The aim is to find the biaxial strain in the (0001) plane at which the volume per atom of Sn3SeS5 (P3m1) equals 21.507 Å³ to within 0.020 Å³. I use LDA calculations carried out with CP2K. The settings available to me were -2.25, -1.5, -0.75 and 0 %, and I have no results in between.

I start at 0 % and obtain 21.945 Å³.

At this point my result was too high. It is known that stretching a crystal usually gives it more volume, so the next setting I chose was -1.5 %, and it yielded 21.661 Å³.

A linear estimate from the last two points gives about -2.31 %. I therefore run at -2.25 %, the nearest available setting, and get 21.500 Å³.

The result agrees with 21.507 Å³ within the tolerance, which concluded the search. In total I made three runs.